Goal: find the pressure that gives Al4Sb2AsP (Pm) a volume per atom of 24.9 Å³, to within 0.1 Å³. Method: PBE in ABINIT 10.8.3. The available settings are 0, 1.5, 3 and 4.5 GPa. No other values can be run.

Starting at 1.5 GPa gives 25.2 Å³. We try 4.5 GPa next, because the value is too high and pressure lowers the volume per atom. The run gives 24.2 Å³. A straight line through the last two runs reaches the target at about 2.4 GPa. The nearest available setting is 3 GPa. It gives 24.7 Å³. Result: no setting works. 1.5 GPa and 3 GPa sit next to each other and bracket 24.9 Å³. Neither is close enough. The nearest is 3 GPa at 24.7 Å³. Interpolating linearly between them gives about 2.4 GPa.